# Which of the crystals of space group Pm meets the band gap requirement

Out of 13 crystals of space group Pm, one with a band gap of 2.769 eV is wanted, within 0.100 eV. The band gap of each candidate is calculated separately, with HSE06 in VASP 6.6.1. All calculations used structures that had been relaxed beforehand with r2SCAN. The following table gives the mean atomic mass of every candidate. These values are known beforehand.

\begin{tabular}{lr}
\hline
candidate & mean atomic mass (u) \\
\hline
Al3GaSb3As & 73.9 \\
AlBSbAs & 58.6 \\
Al3Ga5C6 & 35.8 \\
HfSi2GeO8 & 36.3 \\
Ga2B2Sb3As & 75.2 \\
TiSi2GeO8 & 25.4 \\
ZrSi2GeO8 & 29.0 \\
Al2Ga2SbN3 & 44.6 \\
AlIn2Sb3 & 103.7 \\
AlGa4In3As8 & 78.1 \\
Si7Ge & 33.7 \\
Zr3Ta5Si8 & 87.7 \\
Ta2NbVO10 & 47.6 \\
\hline
\end{tabular}

Earlier results for crystals of space group Pm show that those with a higher mean atomic mass mostly have a smaller band gap. This guides the choice of candidates. We start with ZrSi2GeO8, which gives 3.201 eV. That is too high. A candidate with a higher mean atomic mass is needed, so HfSi2GeO8 (36.3 u) comes next and gives 3.715 eV. The result for HfSi2GeO8 moved away from the target, against the rule of thumb, so the mean atomic mass does not settle the matter on its own. The search continues. Since the value is too high, the next choice is Ta2NbVO10, with a higher mean atomic mass of 47.6 u. The result is 2.782 eV. With this result, the search for a crystal near 2.769 eV is complete.